Finding a crystal with a chosen formation energy among crystals that contain zinc

Which of these 11 crystals that contain zinc has a formation energy of −1.922 eV/atom, within 0.050 eV/atom? The formation energy is calculated for one candidate at a time with MACE-MPA-0 in MACE. For reference, the table below gives the mean nearest-neighbour distance of the candidates, taken from earlier calculations.

| candidate | mean nearest-neighbour distance (Å) |
|---|---|
| MnZn5Te4Se2 (Cm) | 2.57 |
| ZnGeN2 (Pna2_1) | 1.92 |
| Ti2ZnPt (P4/mmm) | 2.74 |
| EuZn2AlPt (Imm2) | 2.69 |
| MgTaZnRe (F-43m) | 2.74 |
| Zn4B3SbO10 (Cm) | 1.59 |
| Zn2SeS (Pmc2_1) | 2.40 |
| ZnS (zinc blende) | 2.36 |
| TiZn2Pt (Heusler) | 2.67 |
| Zn2CdO3 (P6_3mc) | 2.03 |
| YZn2 (cubic Laves) | 2.88 |

Among crystals that contain zinc, a larger mean nearest-neighbour distance has mostly gone with a higher formation energy in earlier results. That guides the choice here. We start with MnZn5Te4Se2 and get −0.510 eV/atom. That is too high, so next is a crystal with a smaller mean nearest-neighbour distance. This is Zn4B3SbO10, at 1.59 Å, and it gives −1.918 eV/atom. This crystal meets the target, and we stop.